Which of 13 crystals of three elements has a mean nearest-neighbour distance of 2.4211 Å, within 0.0300 Å, is determined by calculating the mean nearest-neighbour distance for one candidate at a time with LDA in SIESTA 5.4.2. Known values of mean atomic mass for all candidates are given in the following table.

```
candidate	mean atomic mass (u)
NbWO4 (Cmmm)	56.79
MoSnTe4 (P-6m2)	120.84
FeNiPt (P3m1)	103.21
Li3BrO (Pm-3m)	23.34
Ti3SiSe8 (C2/m)	66.95
CdPbSe2 (P-6m2)	119.39
Sc2CN (R-3m)	28.98
NiPdSi2 (P2_1)	55.32
NiRuGe (P6_3/mmc)	77.46
AlNiCu2 (F-43m)	53.19
GaIn5N6 (P3m1)	60.66
BaTiO3 (R3m)	46.64
TaCuS3 (Amm2)	68.14
```

The choice is guided by earlier results for crystals of three elements, in which a higher mean atomic mass mostly came with a larger mean nearest-neighbour distance.

1. A value of 2.0903 Å is calculated for the first candidate, GaIn5N6.
2. With the result too low, CdPbSe2 is calculated next, as its mean atomic mass of 119.39 u is higher. The value obtained is 2.6941 Å.
3. The last two results, joined by a straight line, point to a mean atomic mass of about 92.84 u. The candidate FeNiPt, with 103.21 u, lies closest and gives 2.4811 Å.
4. A lower mean atomic mass is sought because the last value is too high. The candidate TaCuS3 (68.14 u) is taken and gives 2.3094 Å.
5. As the last value lies below the target, NiRuGe, with a higher mean atomic mass of 77.46 u, follows. It yields 2.4380 Å.

This crystal is therefore the one sought, and the search ends after five runs.